## Finding a crystal with a given minimum direct gap among crystals of space group C2

We have 9 crystals of space group C2. We want one with a minimum direct gap of 0.7 eV, give or take 0.1 eV. Each candidate is calculated separately with GLLB-SC in GPAW 26.7.0. Before these calculations, the crystal structures had been relaxed. The method for that was PBEsol. Each candidate comes with a known mean atomic mass. The table shows these values.

```
candidate     mean atomic mass (u)
TeSe5                        87.08
BiSbS3                       85.38
BiSbSe3                     113.53
HfSnSe2S2                    86.54
BiSbTe3                     142.71
WSi3O8                       33.01
ZrHf2Si2GeN8                 49.22
Zn2BeHgTe4                  106.35
Hf3Si3N8                     52.27
```

For crystals of space group C2, a higher mean atomic mass mostly goes with a smaller minimum direct gap. That is what earlier results show. So it guides which candidate we pick.

1. First up is BiSbS3, which gives 2.1 eV.
2. The result is too high, so the next mean atomic mass should be higher. BiSbTe3 has 142.71 u. It gives 0.6 eV.

This is close enough to 0.7 eV. So this crystal is the one we wanted.